Identifying a crystal with the target band gap among crystals that contain indium

Candidates from 12 crystals that contain indium are calculated one by one with PBEsol+D3(BJ) in SIESTA until one has a band gap of 0.529 eV within 0.020 eV. The structures had been relaxed with PBE+D3(BJ) before these calculations.

The mean atomic mass of each candidate is already known:

| candidate | structure | mean atomic mass (u) |
|---|---|---|
| GaIn3Se4 | P3m1 | 91 |
| GaInSeS | Cm | 74 |
| In8Te2Se5S | Pm | 100 |
| Ga3In9TeSe6S5 | P31m | 84 |
| InBiTe3 | C2/m | 141 |
| In4Te2SeS | P3m1 | 103 |
| Ga3In3TeSe5 | Cm | 90 |
| In2B4P3N3 | Amm2 | 34 |
| InTe | R3m | 121 |
| GaInS2 | P-3m1 | 62 |
| In8TeSe6S | R3m | 97 |
| In8Te2Se3S3 | Pm | 94 |

For crystals that contain indium, earlier results indicate that the band gap is mostly smaller where the mean atomic mass is higher. This guides the choice.

1. We start with In8Te2Se3S3, whose band gap comes out as 0.411 eV.
2. Being too low, the result calls for a lower mean atomic mass. Ga3In9TeSe6S5, with 84 u, gives 0.544 eV.

This crystal matches the target of 0.529 eV within tolerance and is the one sought, found after two runs.